The question is at which strain along [0001] under uniaxial stress the Fermi velocity of ZrWN2 (P-6m2) reaches 2.939 ×10⁵ m/s, within 0.010 ×10⁵ m/s. Calculations with PBEsol in VASP 6.6.1 answer it. Runs can be carried out at 0, +1, +2 and +3 % and at no other settings.

The first setting tried is +2 %. The calculation gives 3.030 ×10⁵ m/s. This is too high. With one run, the right direction is unknown. The second run uses 0 %. Its result is 2.861 ×10⁵ m/s. A linear estimate from the last two runs puts the target near +0.9 %. The closest setting that can be used is +1 %. The run there gives 2.937 ×10⁵ m/s. The result falls inside the tolerance. The search is complete.

The table below lists all runs described above, in the order in which they were made.

| strain (%) | mean Fermi velocity (×10⁵ m/s) |
|---|---|
| 2 | 3.030 |
| 0 | 2.861 |
| 1 | 2.937 |